The question is which of 13 crystals that contain mercury has a minimum direct gap of 0.8 eV, within 0.1 eV. The minimum direct gap is calculated with HSEsol in VASP, one candidate at a time. The crystal structures had been relaxed beforehand with PBE. The candidates and their known mean atomic mass are these:

```
candidate    structure  mean atomic mass (u)
CuAuHgI4          P222                 138.4
CdHgTeSe           R3m                 129.9
Ba2ZnHgO4       P4/mmm                  75.6
HgPbTeSe           R3m                 153.6
KCuHgI4           P222                 115.8
Hg2Pb3Se2S3        R3m                 127.7
HgCdSe2           P3m1                 117.7
SrHgPCl           Pmm2                  88.7
ZnCdHgTe3         P3m1                 126.9
LiCuHgI4          P222                 111.2
SrHgPI            Pmm2                 111.5
CuAgHgI4          P222                 125.7
SrHgPBr           Pmm2                  99.8
```

In crystals that contain mercury, as earlier results show, the minimum direct gap mostly falls as the mean atomic mass rises, being smaller where the mean atomic mass is higher, and the choice follows this. Starting with SrHgPI, the result is 1.6 eV. Since the result lies above the target, the next candidate should have a higher mean atomic mass. The choice is CuAuHgI4 (138.4 u), giving 1.3 eV. Since the result is too high, HgPbTeSe is taken next, with its higher mean atomic mass of 153.6 u. It gives 0.8 eV. This crystal is therefore the one sought, found after three runs.